# A screen of crystals that contain molybdenum for a target formation energy

The target is a formation energy of -2.094 eV/atom, within 0.080 eV/atom. The candidates are 13 crystals that contain molybdenum. One candidate at a time is calculated with WC in SIESTA.

The mean nearest-neighbour distance of every candidate is known from earlier calculations. It is listed below.

| candidate | mean nearest-neighbour distance (Å) |
|---|---|
| HfMo3N4 (P2/m) | 2.1812 |
| MoO2 (P4_2/mnm) | 1.9605 |
| TiMo4 (Fmmm) | 2.7019 |
| ZrTiMoSi6 (P2) | 2.5585 |
| Zr2Nb2MoN5 (R3m) | 2.2099 |
| TiMoN2 (P6_3/mmc) | 2.1400 |
| Zr2MoN3 (P-3m1) | 2.2286 |
| ReMoO6 (Pmm2) | 1.8609 |
| TiTaMoSi6 (P2) | 2.5370 |
| WMoO6 (Pmm2) | 1.8275 |
| TiMo (CsCl type) | 2.7179 |
| MoTeO6 (P4mm) | 1.8690 |
| MoP (NiAs type) | 2.4521 |

For crystals that contain molybdenum, the mean nearest-neighbour distance and the formation energy tend to rise together. A larger mean nearest-neighbour distance usually means a higher formation energy. The search uses this pattern.

The calculation for TiMo4 comes first. Its formation energy is -0.062 eV/atom.

The value is too high. The search moves to a smaller mean nearest-neighbour distance. For WMoO6, with 1.8275 Å, the result is -2.079 eV/atom.

This crystal meets the target of -2.094 eV/atom. The search ends here.